The question is at which biaxial strain in the (001) plane the volume per atom of Ge3SnTe4 (Cm) reaches 29.382 Å³, within 0.020 Å³. I answer it with PET-OMat-S calculations in UPET. I can run the calculation at -1.5, -1, -0.5 and 0 % and at no other setting.

At -0.5 % the result is 29.542 Å³.

The value so far is too high. Since stretching a crystal usually gives it more volume, I moved to -1.5 %, which gave 29.231 Å³.

From the last two runs, a linear estimate points to about -1.01 %, so I chose -1 % as the nearest available setting. It gives 29.383 Å³.

This is close enough to the target of 29.382 Å³, and the search ends after three runs.